Picking one of the crystals of space group Amm2 by its band gap

Among 9 crystals of space group Amm2, we want one whose band gap is 1.596 eV, within 0.040 eV. The band gap comes from SCAN calculations in VASP 6.6.1, one crystal at a time. Structure relaxation was a separate step. It used another method, rev-vdW-DF2. The mean atomic mass of each candidate is already known. It is listed below.

| candidate | mean atomic mass (u) |
|---|---|
| SnPbNF | 90 |
| Sn6SeO5 | 73 |
| SnPbAsF | 105 |
| SnPbSbF | 117 |
| SnPbPF | 94 |
| CrWO6 | 41 |
| SnPbSbH | 112 |
| CrMoO6 | 30 |
| Sn6SeS5 | 79 |

Which candidate comes next? For crystals of space group Amm2, earlier results help. A higher mean atomic mass there mostly means a smaller band gap. For SnPbNF, the first candidate, the band gap is 0.718 eV. Too low. We move to a lower mean atomic mass and choose CrWO6, whose mean atomic mass is 41 u. The result is 1.083 eV. The result is too low. Next comes a crystal with a lower mean atomic mass. We take CrMoO6 (30 u) and get 1.583 eV. So this crystal is the one we wanted. We stop.